SrSc2HfO6 (Imm2): pressure required for a given density

Objective: a density of 6.59 g/cm³ ± 0.03 g/cm³ for SrSc2HfO6 (Imm2), reached by adjusting the pressure. Method: PBEsol, run in the unnamed plane-wave code. No settings other than 0, 4, 8 and 16 GPa can be run.

A first run at 0 GPa gives a value of 6.01 g/cm³.

The result so far is too low, and pressure raises the density. On that basis the search continues with 4 GPa, which returns 6.17 g/cm³.

A straight line through the two latest points meets the target near 14.5 GPa, so 16 GPa is chosen. Result: 6.57 g/cm³.

This is within tolerance of the target, and the search ends.